To find the biaxial strain in the (110) plane at which the density of Pb5Te2SeS2 (I4mm) comes to 7.422 g/cm³ (within 0.020 g/cm³), I ran r2SCAN calculations in VASP. As for the grid, it covers 0, +0.8, +1.6 and +2.4 % and nothing in between, since no other settings could be run.

Starting at 0 %, the result is 7.628 g/cm³.

The value so far is too high. Since stretching a crystal usually lowers its density, the next setting to try is +1.6 %, which gave 7.418 g/cm³.

Close enough: the result is within tolerance, and two runs were needed in total.